## The uniaxial stress of Ge2As2Te5 (P-3m1) as a function of strain along [11-20] under uniaxial stress

Using rev-vdW-DF2 in VASP, we search for the strain along [11-20] under uniaxial stress that gives Ge2As2Te5 (P-3m1) a uniaxial stress of −0.5 GPa, within a tolerance of 0.1 GPa. Keep in mind that the runs are limited to -1.5, -0.75, +0.75 and +1.5 %.

At +1.5 %, the first result is 1.1 GPa.

So far the result is too high. We know that more stretching needs more tensile stress. That points us to +0.75 %, and this run gives 0.6 GPa.

Going by a straight line through the two latest runs, the target sits at about −0.90 %. We run at −0.75 % and obtain −0.5 GPa.

This lands close enough to −0.5 GPa, and we stop.